I search for the share of Al replaced by Ga that gives Sc4Al3InN8 (P2/m) a lattice parameter a of 5.388 Å (tolerance 0.005 Å), calculating with PBEsol in VASP 6.6.1. The settings available to me are 0, 33.3, 66.7 and 100 %, and no others.

First run at 66.7 %: 5.450 Å. Too high. With a single run I cannot tell the direction, so I make a second run at 33.3 %, which gives 5.386 Å. This is close enough to 5.388 Å, and the search ends.